Our task is to find the pressure at which ZnPbSeS (P4/mmm) has a lattice parameter a of 3.9354 Å, within 0.0050 Å. Calculations with PBE, run in GPAW 26.7.0, will answer it. The choice is restricted to 0, 2, 4 and 6 GPa, since these are the only settings at which a run can be made.

At 0 GPa, the starting point, the result is 4.0134 Å.

So far the value is too high. Physics gives a clear hint here: pressure usually shortens the lattice parameters. Following that hint, we move to 2 GPa and obtain 3.9731 Å.

The last two points, joined by a straight line, reach the target at about 3.9 GPa. At 4 GPa, the nearest setting, the result is 3.9378 Å.

This is within the tolerance, and the search ends here after three runs.